**Biaxial strain in the (0001) plane and the maximum zone-centre phonon frequency without LO shift of WMoSe2S2 (P3m1)**

Calculations with PET-OMat-S+D3(BJ) in UPET 0.3.1 are used to determine the biaxial strain in the (0001) plane at which WMoSe2S2 (P3m1) has a maximum zone-centre phonon frequency without LO shift of 437.60 cm⁻¹, within 0.70 cm⁻¹. Runs can be carried out at -2, -1, 0, +1 and +2 %, and at no other settings.

At 0 %, the initial calculation yields 441.48 cm⁻¹. This is above the target, and a single run does not show in which direction to move, so a second run is made at +2 %. It gives 432.69 cm⁻¹. A straight line through the last two runs reaches the target at about +0.9 %. The nearest available setting is +1 %, which gives 437.61 cm⁻¹. The result is close enough to the target value of 437.60 cm⁻¹, so the search ends after three runs.